Finding a target volume per atom among crystals of space group Cmm2

The task: among 9 crystals of space group Cmm2, find one with a volume per atom of 19.020 Å³, within 0.500 Å³. Each candidate is calculated in turn with PBEsol in the unnamed plane-wave code. Known beforehand is the mean atomic mass of each candidate:

| candidate | mean atomic mass (u) |
|---|---|
| BaAl2Ga2 | 66 |
| NaYAg5Ir5 | 134 |
| HfSiGeSnO8 | 44 |
| FeCu3Se2S2 | 59 |
| HfTi2WO8 | 49 |
| GaIn3Sb2P2 | 90 |
| Nb2VWO8 | 46 |
| Zr2TiGeO8 | 36 |
| Ti2SiSnO8 | 31 |

The choice is guided by earlier results. In crystals of space group Cmm2, a higher mean atomic mass mostly comes with a larger volume per atom. The first candidate is Zr2TiGeO8. Its volume per atom comes out at 11.275 Å³. That is too low. So a crystal with a higher mean atomic mass comes next: BaAl2Ga2, whose mean atomic mass is 66 u. It gives 22.241 Å³. Next comes a linear estimate: a mean atomic mass of about 57 u. That points to FeCu3Se2S2, whose mean atomic mass is 59 u. It gives 19.067 Å³. This is within the tolerance. It is the crystal we were looking for.